# The lattice parameter a of crystals of the 2H-MoS2 type: a targeted search

Which of 8 crystals of the 2H-MoS2 type has a lattice parameter a of 3.17 Å, within 0.02 Å? We answer this by calculating one candidate at a time with r2SCAN+rVV10 in the unnamed code.

For every candidate, the mean atomic mass is known beforehand. It is given in the following table.

```
candidate,mean atomic mass (u)
WSe2,113.9
MoTe2,117.0
PtSe2,117.7
MoS2,53.4
HgI2,151.5
MoSe2,84.6
WS2,82.7
SiS2,30.7
```

To guide the choice, we rely on a trend seen in earlier results for crystals of the 2H-MoS2 type: where the mean atomic mass is higher, the lattice parameter a is mostly larger as well.

We start with PtSe2 and obtain a lattice parameter a of 3.59 Å.

Since we are above the target, we move to a lower mean atomic mass. MoS2, at 53.4 u, gives 3.17 Å.

Hence this crystal is the one we set out to find, and the search ends.